In this exercise, we look for the pressure at which K2S (antifluorite) has a mean nearest-neighbour distance of 2.976 Å, to within 0.010 Å. The calculations use PBEsol in Quantum ESPRESSO. You can only run the calculation at the following settings: 0, 1.5, 3 and 6 GPa.

Our first run is at 0 GPa. The result is 3.166 Å. At this point the result is too high, and pressure usually brings the atoms closer together. The search therefore continues with 3 GPa, which yields 3.049 Å.

A straight line through the last two runs reaches the target at about 4.9 GPa. The nearest available setting is 6 GPa, which gives 2.971 Å. That is close enough to the target of 2.976 Å, and we stop after three runs.